Which of 11 films with (001) faces that contain fluorine has a band gap of 5.24 eV, to within 0.20 eV? To answer this, candidates are calculated one after another with PBEsol in Quantum ESPRESSO.

Earlier calculations provide the mean nearest-neighbour distance for every candidate, as given in the following table.

| candidate | crystal structure | film | mean nearest-neighbour distance (Å) |
|---|---|---|---|
| PbF2(001) | P4_12_12 | 6.0 Å | 2.308 |
| PdF2(001) | rutile | 5.2 Å | 1.975 |
| MnF2(001) | rutile | 9.9 Å | 2.022 |
| NaF(001) | rock salt | 11.6 Å | 2.317 |
| CrF2(001) | P2_1/c | 9.4 Å | 1.962 |
| Li4NF(001) | I4_1/a | 7.4 Å | 1.894 |
| CdPbF4(001) | – | 8 Å, Cd at the surface | 2.272 |
| SnPbF4(001) | – | 8 Å, Sn at the surface | 2.282 |
| K2MnF4(001) | I4/mmm | 13.1 Å | 2.253 |
| NaMgF3(001) | Pnma | 10.7 Å | 2.025 |
| FeF2(001) | rutile | 7.1 Å | 1.936 |

For films with (001) faces that contain fluorine, earlier results indicate that the band gap is mostly larger where the mean nearest-neighbour distance is larger. This trend is used to choose the next candidate. The first calculation, for CdPbF4(001), gives 3.63 eV. As the result falls short of the target, the next candidate should have a larger mean nearest-neighbour distance. PbF2(001), at 2.308 Å, is chosen and yields 3.89 eV. The value is below the target. A larger mean nearest-neighbour distance is therefore sought, and NaF(001) (2.317 Å) is calculated next, giving 5.73 eV. The screening stops here without a result. Taken together, the computed values and the selection rule indicate a mean nearest-neighbour distance between 2.308 Å and 2.317 Å for the wanted crystal, and none of the candidates still untried lies in that range. The value closest to the target of 5.24 eV was 5.73 eV, obtained for NaF(001).